The question considered is which of 13 crystals of space group Pm that contain phosphorus reaches a formation energy of −0.14 eV/atom, with a tolerance of 0.02 eV/atom. The formation energy is computed candidate by candidate, with SevenNet-l3i5 in SevenNet 0.13.0. Values of volume per atom from earlier calculations are available for all candidates and are shown here.

| candidate | volume per atom (Å³) |
|---|---|
| In6SbAs3P2 | 29.6 |
| Ga3In5Sb5P3 | 30.1 |
| Ga4PN3 | 13.5 |
| Ga4In2Sb4AsP | 29.0 |
| MnFe3Co4P4 | 10.9 |
| Ga4In2SbAs4P | 26.1 |
| Al3In5Sb5P3 | 30.1 |
| In8As3P5 | 27.6 |
| FeRuSiP | 12.5 |
| Mn2Co4WMoP4 | 11.7 |
| Ta2NbPN2 | 13.4 |
| Al3InPN3 | 13.8 |
| Mn3FeP4 | 11.8 |

The choice of candidate is guided by earlier results for crystals of space group Pm that contain phosphorus: where the volume per atom is larger, the formation energy is mostly higher as well.

For In6SbAs3P2, the first crystal calculated, the formation energy is −0.21 eV/atom.

This result is too low. A crystal with a larger volume per atom is therefore next. This is Ga3In5Sb5P3, with a volume per atom of 30.1 Å³. It gives −0.15 eV/atom.

With this result the target of −0.14 eV/atom is met within the tolerance, and this crystal is therefore the answer.